### Selecting, from crystals of space group P1, a crystal of given band gap

The question considered here is which of 13 crystals of space group P1 reaches a band gap of 1.24 eV to within 0.20 eV. Calculations in GPAW with r2SCAN address it, candidate by candidate.

For each candidate, the formation energy has been determined in previous calculations, as summarised in the table below.

| candidate | formation energy (eV/atom) |
|---|---|
| CdPb3Te2SeS | −0.555 |
| LuScSiGeO7 | −3.091 |
| CdCu2GeTe4 | −0.177 |
| Al5In3As4P4 | −0.563 |
| Zn3CdSi2Ge2O12 | −1.889 |
| Si3GeN4O2 | −1.478 |
| Zn4TeSe2S | −0.784 |
| Mg3ZnSi2Ge2O12 | −2.509 |
| TaNbMo2As8 | −0.412 |
| Zn2Sn2SbAsP2 | −0.215 |
| Mg3ZnSi2Sn2O12 | −2.420 |
| GaAlAs2 | −0.544 |
| Zr3Hf3O2 | −1.503 |

Among crystals of space group P1, a higher formation energy has generally been found to accompany a smaller band gap in earlier results. The selection of candidates is guided accordingly.

The first candidate is Si3GeN4O2, with a band gap of 4.87 eV. This value is too high, so a crystal with a higher formation energy is considered next: Zn2Sn2SbAsP2, whose formation energy is −0.215 eV/atom. It gives 0.51 eV. A straight line through the last two results places the target at a formation energy of about −0.426 eV/atom. Of the remaining candidates, TaNbMo2As8 comes nearest, with −0.412 eV/atom, and it gives 0.00 eV. The result for TaNbMo2As8 moved away from the target, contrary to the rule of thumb, which shows that the formation energy is not the only factor. To raise the result, a candidate with a lower formation energy is selected, namely Zn4TeSe2S (−0.784 eV/atom). It yields 1.36 eV. The deviation from the target lies within the tolerance. This crystal is accordingly the one sought, found after four runs.